The aim here is to find the biaxial strain in its plane at which ZrTiTe4 (single layer) has a work function of 4.87 eV, within 0.01 eV. The calculations use PBEsol in VASP 6.6.1. We only have calculations at -1.2, 0, +1.2 and +2.4 %, so those are the settings to choose from.

A first calculation at +1.2 % comes out at 4.94 eV. This is too high. A single run can't tell us which way to move, so the next run is at 0 %, giving 4.91 eV.

A linear estimate from the last two runs points to about −1.6 %. We use −1.2 %, the closest setting available, and get 4.87 eV. This hits the target. The setting is −1.2 %, with a value of 4.87 eV, found in three runs.

To keep track, the runs above are listed again in the table, in the same order in which they were made.

```json
[
  {"strain (%)": 1.2, "work function (eV)": 4.94},
  {"strain (%)": 0, "work function (eV)": 4.91},
  {"strain (%)": -1.2, "work function (eV)": 4.87}
]
```